We search for the biaxial strain in the (0001) plane at which the minimum direct gap of GaP (wurtzite) reaches 1.074 eV within 0.020 eV, computing each run with PBEsol in FLEUR. A relaxation with PBE precedes these calculations and fixes the structures. Runs are possible only at -1.5, -0.75, 0, +0.75 and +1.5 %, and the search therefore stays within this set.

Starting at +1.5 %, we find 0.956 eV. The first run uses the outermost setting and returns a value that is too low, so every remaining candidate lies on one side of it. The next run uses 0 % and gives 1.197 eV. Drawing a straight line through the last two results, we expect the target at about +0.77 %. The run at +0.75 %, the nearest setting, yields 1.075 eV. With this result inside the tolerance around the target of 1.074 eV, the search concludes after three runs.